**Adjusting biaxial strain in the (001) plane to set the volume per atom of Si2SnC3 (I-4m2)**

For Si2SnC3 (I-4m2), the biaxial strain in the (001) plane giving a volume per atom of 11.45 Å³, within 0.03 Å³, was sought. The runs used LDA in CP2K. Runs were available for -2.4, -1.2, 0, +1.2 and +2.4 %, and only for these.

At +2.4 %, the starting point, the result was 11.97 Å³.

The result up to this point was too high, and stretching a crystal usually gives it more volume. The search accordingly moved to 0 %, where the value was 11.63 Å³.

A linear estimate from the last two runs put the target at about −1.3 %. The run was made at −1.2 %, the closest setting available, and gave 11.46 Å³.

Since this met the target within the tolerance, the search was complete after three runs.